### Search over biaxial strain in the (110) plane for a target in-plane stress in GaN (rock salt)

At which biaxial strain in the (110) plane does the in-plane stress of GaN (rock salt) come to 4.2 GPa, within 0.8 GPa? Calculations with N12 in VASP are used to answer this. Runs are possible at -1.5, -0.75, +0.75 and +1.5 % only, so the answer has to be one of these settings.

Starting at -0.75 %, the calculation gives -3.7 GPa. With the value too low, the choice of the next setting follows from the fact that more stretching needs more tensile stress. It is +0.75 %, with a result of 4.0 GPa. Here the target of 4.2 GPa is met within the tolerance, after two runs in total.